# Which of the crystals of space group C222 that contain copper has the desired volume per atom?

Which of the 10 crystals of space group C222 that contain copper has a volume per atom within 0.4 Å³ of 13.9 Å³? I calculated the candidates in turn with MACE-MPA-0, using MACE 0.3.16.

The candidates and their known mean atomic masses are as follows.

| candidate | mean atomic mass (u) |
|---|---|
| Al8CuAg3 | 50.3 |
| Al8NiCuIr2 | 60.2 |
| CuPdSn8 | 112.0 |
| Al8CoCu2Pt | 49.7 |
| Cs3Zr3Cu2AuN6 | 72.0 |
| Al8Cu2PtIr | 60.9 |
| MgZn8CuO10 | 38.5 |
| Al8CuPtIr2 | 71.6 |
| CuSn8Sb | 113.5 |
| CoCuSn8 | 107.2 |

Among crystals of space group C222 that contain copper, a higher mean atomic mass has generally gone together with a larger volume per atom in earlier results. The selection here is guided accordingly.

1. The calculation for CuSn8Sb, the first candidate, gives 27.0 Å³.
2. The value is too high. Moving to a lower mean atomic mass, the next candidate was MgZn8CuO10, with 38.5 u, and it gave 12.4 Å³.
3. Draw a straight line through the last two points. It reaches the target at a mean atomic mass of roughly 46.2 u. Al8CoCu2Pt, at 49.7 u, is the closest match left. It gives 14.9 Å³.

I have to report that the search did not turn up the crystal. From the data collected so far, and following the selection rule, its mean atomic mass ought to lie between 38.5 u and 49.7 u. No candidate that has not yet been tried sits in that window. For reference, the closest result was 14.9 Å³ for Al8CoCu2Pt.